We have 10 crystals that contain europium, and we want to find one with a maximum atomic spin moment of 6.75 μB, within 0.01 μB. The maximum atomic spin moment is calculated with PBE+U in VASP 6.6.1, one candidate at a time. Here are the candidates together with their volumes per atom, taken from earlier calculations.

| candidate | structure | volume per atom (Å³) |
|---|---|---|
| EuIn2Co9 | P4/mbm | 14.08 |
| EuPtSn | Pnma | 24.40 |
| Eu3Fe2Sn3 | Cmcm | 26.82 |
| Eu12Rh6Pb | Im-3 | 30.65 |
| Eu3Pd3Bi4 | I-43d | 27.82 |
| Eu2Au5C4 | Fmmm | 16.89 |
| EuMn2Fe2Ge2 | Pmn2_1 | 15.80 |
| BaEuSi4As4 | P4_2mc | 25.00 |
| EuGaPt | Pnma | 21.84 |
| Ba2EuGe2 | P4_32_12 | 33.20 |

When we choose among the candidates, a pattern from earlier results helps. In crystals that contain europium, those with a larger volume per atom mostly also have a larger maximum atomic spin moment. The first candidate is EuIn2Co9. Its maximum atomic spin moment comes out as 6.71 μB. Too low. So the next pick has a larger volume per atom. EuGaPt, with 21.84 Å³, gives 6.73 μB. A straight line through the last two results puts the target at a volume per atom of about 29.60 Å³. Of the candidates left, Eu12Rh6Pb comes nearest, with 30.65 Å³, and it gives 6.78 μB. Joining the last two results with a straight line points to a volume per atom near 25.36 Å³. We choose BaEuSi4As4, whose volume per atom of 25.00 Å³ is closest, and get 6.75 μB. Because this result is within the tolerance, this crystal is the one we were looking for.